### The biaxial strain in the (001) plane at which BeS2 (Cccm) reaches the wanted effective hole mass

The question was which biaxial strain in the (001) plane brings the effective hole mass of BeS2 (Cccm) to 0.303 mₑ, give or take 0.004 mₑ. I answered it with SCAN runs in VASP. The calculations can only be done at 0, +1.5, +3 and +4.5 %, so those are the values to pick from.

At 0 %, the result was 0.281 mₑ. Since the first setting sits at the edge of the range and fell short, only one direction is open. I ran +3 % next. The result is 0.337 mₑ. From the last two runs, a linear estimate gives roughly +1.2 %. So I ran +1.5 %, the nearest setting. That gave 0.301 mₑ. This lies within the tolerance of the target. The search took three runs.